Target: an effective electron mass of 0.133 mₑ, within 0.009 mₑ, among 11 crystals that contain selenium. Calculations are HISS in the unnamed code, one candidate per run.

Listing the minimum direct gap of each candidate, taken from calculations done before:

| candidate | minimum direct gap (eV) |
|---|---|
| Zn2SeO (P-4m2) | 2.082 |
| ZnAlCuSe3 (Cm) | 2.339 |
| MgHg4Se5 (I-4m2) | 0.748 |
| MgGaInSe4 (R3m) | 0.828 |
| Li2Al2SeS3 (C2) | 4.745 |
| Al2Cu2SeS3 (C2) | 3.483 |
| Al2Au2SeS3 (C2) | 2.940 |
| BeSe (NiAs type) | 3.733 |
| ZnInCuSe3 (Cm) | 1.482 |
| Cd2SeO (P-4m2) | 1.372 |
| Mg2AlAgSe4 (I-42m) | 3.423 |

Among crystals that contain selenium, a larger minimum direct gap has mostly gone with a larger effective electron mass in earlier results, so I let that guide the choice. The first candidate is ZnAlCuSe3, and its effective electron mass comes out as 0.170 mₑ. To bring the value down I chose Zn2SeO, whose minimum direct gap of 2.082 eV is smaller. Its result is 0.184 mₑ. The rule of thumb fails for Zn2SeO: the result moved away from the target. There is more to it than the minimum direct gap. To bring the value down I chose ZnInCuSe3, whose minimum direct gap of 1.482 eV is smaller. Its result is 0.127 mₑ. That matches 0.133 mₑ within tolerance, so I have my crystal.